We have 9 crystals that contain indium to choose from. We want one with a transverse speed of sound of 3.717 km/s, give or take 0.080 km/s. Each candidate is calculated in turn with SevenNet-l3i5 in SevenNet.

For each candidate we already know the mean atomic mass. The table lists it.

| candidate | mean atomic mass (u) |
|---|---|
| InN (rock salt) | 64.4 |
| AlGa2InO6 (R3) | 37.7 |
| YAlIn2O6 (R3) | 44.2 |
| Ga3In3Te5Se (Pm) | 105.9 |
| In3Sb2P (Pmm2) | 103.2 |
| In2Pb2O5 (Ima2) | 80.4 |
| In2Ni (I4/mcm) | 96.1 |
| InCdSbSe (R3m) | 107.0 |
| Al3InO6 (R3) | 29.2 |

Earlier results for crystals that contain indium show that those with a higher mean atomic mass mostly have a lower transverse speed of sound. We use this to guide the choice.

Our first calculation is for InCdSbSe. It gives 1.560 km/s.

That is too low. So next we pick a crystal with a lower mean atomic mass: YAlIn2O6, at 44.2 u. It gives 3.347 km/s.

Using a straight line through the last two results, we aim for a mean atomic mass near 31.2 u. The best match left is Al3InO6, at 29.2 u. It gives 4.605 km/s.

A straight line through the last two results puts the target at a mean atomic mass of about 39.8 u. Of the crystals left, AlGa2InO6 comes nearest, at 37.7 u. It gives 3.753 km/s.

This is the crystal we were looking for.